The search covers 9 crystals of three elements, looking for a Fermi velocity of 6.0 ×10⁵ m/s within 0.4 ×10⁵ m/s. I calculated the Fermi velocity for one candidate at a time, with r2SCAN+D3(BJ) in VASP. The structures were not relaxed with the same method. That step had been done with PBE beforehand. What we did know from the start is the mean atomic mass of each crystal:

| candidate | structure | mean atomic mass (u) |
|---|---|---|
| CuAgF2 | P4/mmm | 52 |
| LiCdAg2 | Heusler | 84 |
| InBSb2 | R3m | 92 |
| NaCuF2 | P4/mmm | 31 |
| CdAuSb | half-Heusler | 144 |
| ZnCuSe2 | R3m | 72 |
| CdCuS2 | P-4m2 | 60 |
| Si2GeC | R3m | 35 |
| Zn2CuAu | Heusler | 98 |

The choice is guided by earlier results for crystals of three elements: in those, a higher mean atomic mass mostly came with a higher Fermi velocity.

For the first run I took CdAuSb, and the result is 9.1 ×10⁵ m/s. Too high, so the next choice is a crystal whose mean atomic mass is lower. That is Zn2CuAu, at 98 u, and it comes out at 14.2 ×10⁵ m/s. The rule of thumb did not hold for Zn2CuAu, whose value moved away from the target. The mean atomic mass is only part of the picture, and the search goes on. To lower the result, Si2GeC is chosen, whose mean atomic mass is lower (35 u). Its value is 6.2 ×10⁵ m/s. That is close enough to 6.0 ×10⁵ m/s, so the search stops with this crystal.